At which strain along [001] under uniaxial stress does the density of ZrHfO4 (P-4m2) reach 8.412 g/cm³, within 0.010 g/cm³? Calculations with PBEsol in VASP 6.6.1 are used to find it. Calculations are limited to 0, +0.8, +1.6 and +2.4 %.

The first run, at +0.8 %, gives 8.387 g/cm³.

The result so far is too low, and stretching a crystal usually lowers its density. This points to 0 %. Result: 8.440 g/cm³.

Between the neighbouring settings 0 % and +0.8 % the result passes through 8.412 g/cm³, yet neither is within tolerance. The nearer of the two is +0.8 %, giving 8.387 g/cm³. The linear estimate for the target is about +0.42 %.